The task was to find a crystal with a minimum optical phonon frequency of 152.1 cm⁻¹, within 5.0 cm⁻¹, among 8 crystals of three elements. Calculations used PET-OMAD-S in UPET, one crystal after another.

Each candidate had a bulk modulus from previous calculations. These values are listed below.

```
candidate,structure,bulk modulus (GPa)
RbBC7,Amm2,98
SiPb2C,Cm,55
YH2Cl,P6/mmm,61
Zn3Ag3Sn2,Pmm2,74
Zr2TaC3,I4/mmm,235
Sn2SbI,P-6m2,34
ZrInCu2,Heusler,120
HfTiGe2,R-3m,115
```

Among crystals of three elements, a higher bulk modulus had mostly gone with a higher minimum optical phonon frequency in earlier results. We used this to choose. First came RbBC7. Its minimum optical phonon frequency was 58.8 cm⁻¹. This was too low. We picked ZrInCu2, with a higher bulk modulus of 120 GPa. The result was 130.6 cm⁻¹. That was too low. So a crystal with a higher bulk modulus came next: Zr2TaC3, with 235 GPa. It gave 152.6 cm⁻¹. That result lay within the tolerance. This was the crystal looked for, found after three runs.